# Screening crystals that contain calcium for a target effective hole mass

To find an effective hole mass of 0.4 mₑ within 0.1 mₑ among 9 crystals that contain calcium, we calculated the candidates one at a time with PBEsol in VASP 6.6.1. The table below lists the band gap of each candidate, as found in earlier calculations.

| candidate | structure | band gap (eV) |
|---|---|---|
| SrCa2Ti3O9 | Amm2 | 2.083 |
| CaAs2C | R-3m | 0.538 |
| CaHF | half-Heusler | 4.532 |
| RbCaI3 | Pnma | 3.364 |
| BaCaH4 | Pmn2_1 | 2.123 |
| CaZrHfPbO6 | I-4 | 3.328 |
| K2CaSiO4 | I-42m | 3.365 |
| Ca2PbO4 | Pbam | 1.540 |
| CaMg2Bi2 | P-3m1 | 0.509 |

For crystals that contain calcium, earlier results point to a rule: a larger band gap usually means a larger effective hole mass. That guides the choice of candidates.

A first calculation for CaHF gives an effective hole mass of 2.1 mₑ. Since that is too high, we pick Ca2PbO4, whose band gap is smaller at 1.540 eV. Its result is 1.8 mₑ. The result is above the target, so the next candidate should have a smaller band gap. CaMg2Bi2, with 0.509 eV, comes out at 0.1 mₑ. From the last two results, a straight line suggests a band gap of roughly 0.691 eV. We try CaAs2C (0.538 eV), the nearest remaining, and get 0.2 mₑ. This search comes up empty. The results from four runs and the selection rule put the wanted band gap between 0.538 eV and 1.540 eV, and no remaining candidate has a value in that span. For reference, the closest was CaAs2C at 0.2 mₑ.